**Which of the crystals that contain tin has the wanted longitudinal speed of sound**

We search 11 crystals that contain tin for a longitudinal speed of sound of 5.2 km/s, with a tolerance of 0.1 km/s. Candidates are calculated one by one using PET-MAD-S 1.6 in UPET. Earlier calculations give the mean nearest-neighbour distance for every candidate. These values are collected in the following table.

| candidate | mean nearest-neighbour distance (Å) |
|---|---|
| HfSnC2 (Cm) | 2.18 |
| SiGe6Sn5 (P31m) | 2.55 |
| GeSn (NiAs type) | 2.91 |
| SiSn3 (P-4m2) | 2.69 |
| Ti4PdPt3Sn4 (P-43m) | 2.67 |
| MgSnCS (R3m) | 2.22 |
| Sn3TeSe2 (C2/c) | 2.99 |
| GeSnTeSe (Cm) | 2.78 |
| HfGe2SnO8 (I-4) | 1.83 |
| LiScSn (half-Heusler) | 2.73 |
| GeSnS2 (R-3m) | 2.78 |

Within crystals that contain tin, earlier results show that the longitudinal speed of sound is mostly lower when the mean nearest-neighbour distance is larger. Candidates are chosen with this in mind.

Starting with Ti4PdPt3Sn4, we get 4.7 km/s. Since the value is below the target, the next choice is SiGe6Sn5, whose mean nearest-neighbour distance is smaller at 2.55 Å. The result is 4.2 km/s. The result for SiGe6Sn5 moved away from the target, against the rule of thumb. The mean nearest-neighbour distance is therefore not all that counts, and the search goes on. Since the value is below the target, the next choice is HfSnC2, whose mean nearest-neighbour distance is smaller at 2.18 Å. The result is 5.2 km/s. With this result the target of 5.2 km/s is met, and the search among the crystals is complete.